Selection among crystals that contain magnesium of a crystal with a prescribed formation energy

The following question is considered: which of 9 crystals that contain magnesium has a formation energy of −1.12 eV/atom, within 0.07 eV/atom? The formation energy is obtained with LDA in SIESTA, one candidate after another. Values of the volume per atom are available from earlier calculations for all candidates and are summarised in the following table.

| candidate | structure | volume per atom (Å³) |
|---|---|---|
| Mg3SnO | Pm-3m | 16.1 |
| Mg2GaAuS4 | I-42m | 21.4 |
| Mg7PbTe2Se6 | Amm2 | 28.8 |
| Mg2SiGeO6 | Cm | 9.5 |
| MgHgS2 | R3m | 23.5 |
| Mg2Ag4SiGeTe8 | C2 | 29.9 |
| Mg2TeS | Cm | 27.0 |
| MgZnS2 | P4/mmm | 16.4 |
| Mg2AlGa3O8 | R-3m | 10.1 |

The selection makes use of the observation, from earlier results for crystals that contain magnesium, that a larger volume per atom is mostly accompanied by a higher formation energy. The first candidate is Mg3SnO, for which a formation energy of −1.25 eV/atom is obtained. Since the value falls short of the target, a candidate with a larger volume per atom is chosen, namely MgZnS2 (16.4 Å³). The calculation yields −1.17 eV/atom. Since this value lies within the tolerance, the crystal is identified as the one that was sought, two runs having been made in all.